The target is a volume per atom of 22.127 Å³, within 0.700 Å³. The candidates are 13 crystals that contain magnesium. Each run uses PET-OMat-S in UPET on one candidate. For every candidate, the mean atomic mass is already known. It is given in the table below.

| candidate | structure | mean atomic mass (u) |
|---|---|---|
| CaMgScGe2 | Cmmm | 51 |
| Mg3Te2Se | Immm | 68 |
| Mg4CdSe5 | I-4m2 | 60 |
| Mg2Zn2HgTe5 | R3m | 102 |
| MgIn3Pt2 | R3m | 126 |
| MgS2 | Pa-3 | 29 |
| Lu2MgS4 | spinel | 72 |
| Mg2Ni4RhRuC2 | I4/mmm | 51 |
| MgCd2Co3O6 | Cm | 43 |
| MgNbPt2 | P4/mmm | 127 |
| MgTi4NiO8 | F-43m | 29 |
| MgZnCdO3 | Cmc2_1 | 42 |
| MgZnPI | P3m1 | 62 |

Within crystals that contain magnesium, the volume per atom is mostly larger where the mean atomic mass is higher. This rule from earlier results directs the search. Candidate 1 is Mg3Te2Se, with a volume per atom of 24.742 Å³. The value is above the target. The next candidate should have a lower mean atomic mass. Mg4CdSe5 has 60 u, and it gives 27.531 Å³. Mg4CdSe5 does not follow the rule of thumb. Its result lies further from the target. Clearly the mean atomic mass is not the whole story, and the search continues. With the result too high, the search turns to a lower mean atomic mass. MgS2, with 29 u, gives 19.260 Å³. The straight line through the last two results points to a mean atomic mass of about 40 u. The next candidate is MgZnCdO3, at 42 u. Its value is 13.650 Å³. The value for MgZnCdO3 moved away from the target. This shows that the mean atomic mass is only part of the picture. The search proceeds. We are below the target and go to a higher mean atomic mass: the calculation for CaMgScGe2, with a mean atomic mass of 51 u, yields 21.651 Å³. The result matches the target of 22.127 Å³ within the tolerance. The search ends with this crystal.